## Lattice parameter a of In2SeS (R3m) as a function of share of Se replaced by Te

Target: a lattice parameter a of 7.0368 Å ± 0.0100 Å for In2SeS (R3m). Parameter varied: share of Se replaced by Te. Method: PBE+D3(BJ), the unnamed code. Calculations can be carried out at the following settings only: 0, 33.3, 66.7 and 100 %.

Run 1, at 33.3 %, gives 6.9446 Å. The result lies below the target. A single run cannot indicate the direction of change, so a second is made at 100 %, returning 7.1313 Å. Drawing a straight line through the two latest results puts the target near 66 %, so the next run is at 66.7 %. It gives 7.0342 Å. The value is within the tolerance, which ends the search after three runs.